The task is to find a crystal with a surface energy of 0.634 J/m², within 0.050 J/m², among 11 films with (11-20) faces. Each candidate is calculated separately with PBE in CP2K 2026.2.

The following table gives the mean nearest-neighbour distance of the candidates. The values come from earlier calculations.

```
candidate        crystal structure   film  mean nearest-neighbour distance (Å)
BaHfS3(11-20)                 P3m1  4.4 Å                                 2.50
SnGeSiC(11-20)                P3m1  3.7 Å                                 2.00
AlBN2(11-20)                  P3m1  8.6 Å                                 1.60
MoC(11-20)                 WC type  5.8 Å                                 2.10
Al2CO(11-20)                   R3m  8.1 Å                                 1.88
CaCd2As2(11-20)              P-3m1  8.9 Å                                 2.78
Al2AsP(11-20)                  R3m  9.9 Å                                 2.39
TlSbTe2(11-20)                R-3m  4.5 Å                                 2.96
Cd2TeSe(11-20)                P3m1  4.5 Å                                 2.67
Sn2SeS(11-20)                 R-3m  8.4 Å                                 2.72
GaInSbP(11-20)                 R3m  4.3 Å                                 2.49
```

Among films with (11-20) faces, a larger mean nearest-neighbour distance has in earlier results mostly gone together with a lower surface energy. The search draws on this tendency.

The first candidate is AlBN2(11-20). Its surface energy comes out as 0.932 J/m². This is too high, so a crystal with a larger mean nearest-neighbour distance comes next. It is SnGeSiC(11-20), with a mean nearest-neighbour distance of 2.00 Å, and it gives 0.720 J/m². Through the two latest results we draw a straight line, which meets the target near a mean nearest-neighbour distance of 2.16 Å. We take MoC(11-20), with 2.10 Å, and obtain 3.304 J/m². The result for MoC(11-20) moved away from the target, against the rule of thumb. The mean nearest-neighbour distance is evidently not all that counts. The search continues. The next candidate, TlSbTe2(11-20), has a larger mean nearest-neighbour distance of 2.96 Å, since the last result was too high. It gives 0.143 J/m². By a linear estimate from the last two results, the target corresponds to a mean nearest-neighbour distance near 2.83 Å. The closest remaining candidate is CaCd2As2(11-20) (2.78 Å), which yields 0.600 J/m². This meets the target of 0.634 J/m² within the tolerance. The crystal sought has been found after five runs.